**Screening films with (100) faces for a prescribed electron affinity**

This search goes through 10 films with (100) faces to find an electron affinity of 4.3 eV within 0.1 eV. The calculations use HSE06@PBE in GPAW, one candidate at a time. The crystal structures had been relaxed beforehand with a different method, PBE.

The table below gives the band gap of each candidate. All values come from earlier calculations.

| candidate | crystal structure | film | band gap (eV) |
|---|---|---|---|
| Ga5SbP4(100) | Imm2 | 4.0 Å | 2.4 |
| CsLiTeO4(100) | I-4 | 12.1 Å | 4.5 |
| Na4ZrCO6(100) | C2 | 14.0 Å | 4.4 |
| AlIn2N3(100) | Cmc2_1 | 5.1 Å | 1.3 |
| Si2Ge(100) | C2/m | 5.9 Å, H-capped | 2.2 |
| Al6Sb2AsP3(100) | C2 | 12.3 Å | 1.5 |
| Ga2InAsP2(100) | Imm2 | 8.1 Å | 1.9 |
| Rb2S3(100) | Cmc2_1 | 3.8 Å | 2.5 |
| AlIn2AsP2(100) | Imm2 | 4.2 Å | 2.6 |
| ZrO2(100) | P4_2/nmc | 10.9 Å | 5.5 |

For films with (100) faces, earlier results link the band gap to the electron affinity. Those with a larger band gap mostly have a smaller electron affinity. The search makes use of this trend.

Starting with ZrO2(100), the result is 1.7 eV.

The result is below the target. A smaller band gap is chosen next: Ga2InAsP2(100), with 1.9 eV, which gives 3.6 eV.

The value lies below the target. The next choice is AlIn2N3(100), with a smaller band gap of 1.3 eV. It gives 4.3 eV.

This crystal is the one that was sought. Its value matches the target of 4.3 eV within the tolerance.